# Tuning the ionisation energy of Bi4Te3Se3 (single layer) by biaxial strain in its plane

The aim is to find the biaxial strain in its plane at which Bi4Te3Se3 (single layer) has an ionisation energy of 5.734 eV, within 0.006 eV. Method: PBE in VASP. The available settings are 0, +0.75, +1.5 and +2.25 %, and no others can be run.

The first run, at +2.25 %, gives 5.750 eV.
Starting at the extreme setting left a value that is too high. Every remaining setting lies on one side. The next run uses +0.75 % and gives 5.687 eV.
The target sits between the runs at +0.75 % and +2.25 %, so the next run is at +1.5 %, with 5.720 eV.
The search ends without a match. The target of 5.734 eV falls between the results for +1.5 % and +2.25 %, which are adjacent settings, and both miss the tolerance. +1.5 % comes closest at 5.720 eV. Linear interpolation puts the target near +1.85 %.